Determination of the pressure at which W3Si5Ge (Fmm2) attains a specified lattice parameter c

Calculations with r2SCAN in VASP 6.6.1 are used to establish the pressure that gives W3Si5Ge (Fmm2) a lattice parameter c of 7.7888 Å, to within 0.0070 Å. Only the settings 0, 4, 8, 12 and 16 GPa can be used for runs.

The search is begun at 0 GPa, where 7.8623 Å is found.

The current value being too high, the next setting is taken on the side indicated by the fact that pressure usually shortens the lattice parameters. At 8 GPa, 7.7893 Å is found. The result agrees with the target, 7.7888 Å, to within the tolerance. The search is therefore stopped.